Among 10 crystals that contain germanium, we are looking for one whose band gap is 1.422 eV, to within 0.080 eV. Each candidate is calculated in turn with PBEsol in GPAW. All calculations start from crystal structures relaxed with PBE.

The following table gives the known mean atomic mass for every candidate.

| candidate | mean atomic mass (u) |
|---|---|
| Zn4Ge3SnO12 (Cm) | 40 |
| CoPt3Ge4 (Pm) | 117 |
| Si2GeSnO8 (Pm) | 31 |
| GeBiSbSe4 (I-4m2) | 103 |
| SiGeO4 (P-3m1) | 27 |
| SiGe2SnO8 (P-1) | 35 |
| Si4Ge3Pb3 (Cm) | 95 |
| ScGeBiTe2Se2 (Pmm2) | 106 |
| Ge2BiSbSe5 (Cm) | 97 |
| Ge3Sn (P2/m) | 84 |

Earlier results show that, for crystals that contain germanium, the band gap is mostly smaller where the mean atomic mass is higher. This is the rule we use to pick candidates. The first candidate is SiGeO4, and its band gap comes out at 3.583 eV. That is too high, so next we take a crystal with a higher mean atomic mass: Ge3Sn, whose mean atomic mass is 84 u. It gives 0.000 eV. The result is below the target. We therefore move to a lower mean atomic mass and try SiGe2SnO8 (35 u), which gives 1.401 eV. With that, this crystal meets the target of 1.422 eV, and no further candidates need checking.